Finding the strain along [1-100] under uniaxial stress that gives BP (P6_3/mmc) a chosen volume per atom

This section looks for the strain along [1-100] under uniaxial stress at which the volume per atom of BP (P6_3/mmc) comes to 15.347 Å³ (to within 0.010 Å³). The calculations use LDA in GPAW. A run may be requested at -1, -0.5, 0, +0.5 and +1 %, but not at any other setting.

A first calculation at 0 % yields 15.385 Å³. As things stand the result is too high. We know that stretching a crystal usually gives it more volume, and this points towards −0.5 %. That setting gives 15.341 Å³. This is within the tolerance of the target, and the search is complete.